### BiSbTe2Se (R3m): reaching a set minimum optical phonon frequency by adjusting pressure

This part concerns BiSbTe2Se (R3m). Using PBE+D3(BJ) calculations in VASP, I search for the pressure at which its minimum optical phonon frequency is 56.91 cm⁻¹, give or take 0.60 cm⁻¹. I have set up calculations at 0, 1.5, 3 and 6 GPa only. Settings between these values are not possible.

I started at 0 GPa, which gives 45.39 cm⁻¹. First run: extreme setting, value too low. Remaining settings lie on one side. Run at 1.5 GPa gives 48.66 cm⁻¹. On a linear estimate through the last two runs, the target lies at about 5.3 GPa. I used 6 GPa, the nearest available, and obtained 56.51 cm⁻¹. Since this is within the tolerance, no further runs were needed.